### Search over biaxial strain in the (110) plane for a target Fermi velocity in PbBi (P4/mmm)

At what biaxial strain in the (110) plane does the Fermi velocity of PbBi (P4/mmm) come to 11.1 ×10⁵ m/s, within 0.1 ×10⁵ m/s? To answer this, we carried out SCAN calculations with GPAW. We did not relax the structures again. They had already been relaxed with PBE. The setting can take only the values -3, -2, -1 and 0 %, and no other values were available for the calculations.

We started at 0 %, which gives 11.4 ×10⁵ m/s. Because the first run was made at an extreme setting and its value came out too high, the search can move in one direction only. With −1 %, the result is 11.3 ×10⁵ m/s. The linear estimate based on the last two runs is about −3.0 %. At −3 %, the nearest setting available, the result is 10.8 ×10⁵ m/s. A straight line through the last two runs reaches the target at about −1.8 %. The nearest available setting is −2 %, which gives 11.1 ×10⁵ m/s. With this, the target of 11.1 ×10⁵ m/s is met within the tolerance, and the search is finished after four runs.